Selecting from crystals that contain iridium by density

The question here is which of 12 crystals that contain iridium has a density of 6.2 g/cm³, within 0.4 g/cm³. The density was calculated with r2SCAN in GPAW, for one candidate at a time.

The table below lists the mean atomic mass of each candidate, which is already known.

| candidate | mean atomic mass (u) |
|---|---|
| IrRu5WMo (Amm2) | 122.2 |
| Pt2Ir2SiGe3 (Pm) | 127.6 |
| TaIr3 (Cu3Au type) | 189.4 |
| CuIr3 (Cu3Au type) | 160.1 |
| Zr2Ir (I4/mcm) | 124.9 |
| InIr3 (Cu3Au type) | 172.9 |
| CuIr (WC type) | 127.9 |
| V7Ir (I4/mmm) | 68.6 |
| PdIrGe2 (Pmc2_1) | 111.0 |
| TiIr3Ru3Mo (P4mm) | 128.0 |
| NbIr3 (Cu3Au type) | 167.4 |
| Ni3IrSi8 (P4/mmm) | 49.4 |

In earlier results for crystals that contain iridium, the mean atomic mass and the density mostly rise together, so that a higher mean atomic mass goes with a higher density. We use this to pick candidates. The search begins with NbIr3. Its density is 18.7 g/cm³. Since the result is too high, we moved to a lower mean atomic mass and calculated V7Ir (68.6 u), obtaining 8.5 g/cm³. This is above the target, so we turned to Ni3IrSi8, whose mean atomic mass of 49.4 u is lower. Its result is 6.0 g/cm³. The search is complete: this is the crystal being looked for.